The question here is at which share of Pb replaced by Mg the volume per atom of PbS (rock salt) reaches 21.0 Å³, within 0.4 Å³. I answer it with calculations using PBEsol in Quantum ESPRESSO. The calculations can be set up at 0, 25, 50, 75 and 100 %, and at no other settings.

Starting at 100 %, the calculation gives 17.4 Å³. The starting point was the extreme setting, and the value it produced was too low. Because no setting lies further out, the remaining candidates are all on one side. Running 50 % gives 22.2 Å³. The target lies between the results at 50 % and 100 %, so the next run is at 75 %, between them. It gives 20.0 Å³. The target of 21.0 Å³ sits between the results for 50 % and 75 %, two neighbouring settings, and neither result is close enough. So the search stops here without a match. The closest run is 75 %, which gives 20.0 Å³. A straight line between the two results would cross the target at about 64 %.